Calculations with PET-OMat-S in UPET are made one candidate at a time, to find which of 14 crystals of space group C2/m has a volume per atom of 11.36 Å³, within 0.30 Å³. Known values of mean atomic mass for all candidates are collected below.

```
candidate  mean atomic mass (u)
LuScAl4O8                  32.6
ZrHf2C3                    80.7
MnFe6                      55.7
HfTiN2                     63.6
Ni2Mo3                     81.0
MoPb2O5                    73.8
Hf6CN5                     96.1
Rb4PdPtC4                  69.1
ZrRuN2                     55.1
TaNb4P5                    70.7
TaNb3N4                    64.5
Ba2LaTaO6                  69.1
TiAl                       37.4
Mg3ZnO4                    25.3
```

For crystals of space group C2/m, earlier calculations suggest that the volume per atom is mostly larger when the mean atomic mass is higher. The choice of candidates follows that trend.

The search starts with TaNb4P5, which gives 16.59 Å³. Above the target, then. Next in line is ZrRuN2, chosen for its lower mean atomic mass of 55.1 u, and it gives 10.72 Å³. A linear estimate aims at a mean atomic mass of about 56.8 u, and MnFe6, at 55.7 u, is the nearest candidate remaining. It gives 11.30 Å³. This is the crystal the search was looking for, found after three runs.